We search 10 crystals of space group Fmmm for a minimum direct gap of 3.536 eV, within 0.100 eV, calculating one candidate after another with HSE06@PBE as implemented in GPAW. Before these calculations, all structures were relaxed with PBE.

The mean atomic mass is already known for each candidate and is listed below.

```
candidate	mean atomic mass (u)
CsSnPbI5	137
SnSiO4	35
ZrSiO4	31
CsAlTeSe	92
Cs3Rb3Br2O2	85
NaAlAsI	63
SiGeO4	27
Cd3Br2Cl2F2	67
CsInTeSe	114
CsSnPbF5	69
```

Earlier work on crystals of space group Fmmm suggests a helpful rule for them: where the mean atomic mass is higher, the minimum direct gap is mostly smaller. This guides the choice. Our first calculation, for NaAlAsI, yields 2.085 eV. Since the result is below the target, the next candidate should have a lower mean atomic mass. We pick SiGeO4 (27 u), which gives 5.814 eV. Too high, so a higher mean atomic mass is called for. The next choice is SnSiO4, at 35 u, and it yields 4.028 eV. No untried candidate has a mean atomic mass between 35 u and 63 u, which is where the results so far and the search rule place the wanted crystal. The search therefore ends here without a hit, with SnSiO4 closest at 4.028 eV.